The minimum direct gap of BeO (wurtzite) is to reach 10.440 eV, within 0.030 eV, by choice of the pressure. Runs use TASK in GPAW 26.7.0. The crystal structures had been relaxed with PBEsol before these calculations. The available settings are limited to 0, 3, 6 and 12 GPa.

The first run, at 0 GPa, gives 9.886 eV. Because the first run, at the end of the range, already came out too low, the search moves to the remaining side and continues with 3 GPa: 10.031 eV.

The last two runs, joined by a straight line, put the target at about 11.5 GPa. The run at 12 GPa, nearest available, gives 10.434 eV. This meets the target within the tolerance. The search ends after three runs.

For reference, the complete sequence of runs is tabulated below.

| pressure (GPa) | minimum direct gap (eV) |
|---|---|
| 0 | 9.886 |
| 3 | 10.031 |
| 12 | 10.434 |